It is asked at which strain along [010] under uniaxial stress the minimum direct gap of AlGa3O6 (Cm) reaches 2.69 eV, within 0.01 eV. The question is answered by calculations with PBE in VASP. The settings open to calculation are restricted to -3.6, -2.4, -1.2 and 0 %.

The first run, at 0 %, gives 2.58 eV.

A value that is too low was obtained in the first run, which used the end point of the range of settings. The remaining settings all lie on one side of it, and -2.4 % is taken next. It gives 2.69 eV.

This value lies within the tolerance of the target, so the search is concluded after two runs.